Task: find the biaxial strain in its plane at which the mean nearest-neighbour distance of CeTe3 (single layer) reaches 3.15 Å, within 0.01 Å. Calculations use SevenNet-l3i5 in SevenNet 0.13.0. Calculations are restricted to the settings -2, -1, 0, +1 and +2 %.

The initial calculation is made at 0 % and returns 3.20 Å.

Status: the value is too high. It is known that stretching a crystal usually moves its atoms apart. Setting -2 % lies on the side this indicates, and its result is 3.15 Å.

This is within tolerance of the target, and the search ends.